**Tuning the formation energy of ZrPtSi2 (Pmn2_1) through the share of Si replaced by Ge**

The question was which share of Si replaced by Ge brings the formation energy of ZrPtSi2 (Pmn2_1) to -0.634 eV/atom, give or take 0.007 eV/atom. I answered it with PBE runs in Quantum ESPRESSO 7.5. We can only run it at 0, 25, 50, 75 and 100 %.

I began with a run at 50 %. It came out at -0.620 eV/atom.

The value was too high. With one point I didn't know the direction, so I tried 100 %. That gave -0.568 eV/atom.

Drawing a straight line through the last two points gives about 37 %. The closest I could run was 25 %, which gave -0.656 eV/atom.

Neither 25 % nor 50 % is within the tolerance, though -0.634 eV/atom lies between their results. They are neighbours, so nothing is left to try. The nearer one is 50 %, at -0.620 eV/atom. A linear estimate gives about 40 %.

The table below lists every run in order.

| share replaced (%) | formation energy (eV/atom) |
|---|---|
| 50 | -0.620 |
| 100 | -0.568 |
| 25 | -0.656 |